For Zr2Hf4NbN7 (C2/m), the strain along [001] under uniaxial stress is sought at which the mean nearest-neighbour distance equals 2.227 Å to within 0.001 Å. The runs are done with MACE-MPA-0 in MACE 0.3.16. Runs are available only at -1.5, 0, +1.5 and +3 %.

Starting at 0 % gives a value of 2.230 Å. It is known that stretching a crystal usually moves its atoms apart. The value so far being too high, -1.5 % was chosen next and gave 2.227 Å. This is within the tolerance. The search ends after two runs.